Calculations with r2SCAN in VASP determine at which pressure the minimum direct gap of W3MoO12 (Cm) comes to 1.43 eV within 0.01 eV. The available settings are limited to 0, 2.5, 5 and 10 GPa.

The first run, at 0 GPa, gives 1.52 eV. Since the first run starts from the edge of the range and gives too high a value, the search can only move one way. The run with 2.5 GPa follows and gives 1.49 eV. We extend the step to 5 GPa, since the last change is in the right direction but insufficient. The result is 1.48 eV. The direction is right but the step too small, so the next run uses 10 GPa and gives 1.43 eV. The search therefore ends after four runs, since the result falls within the tolerance.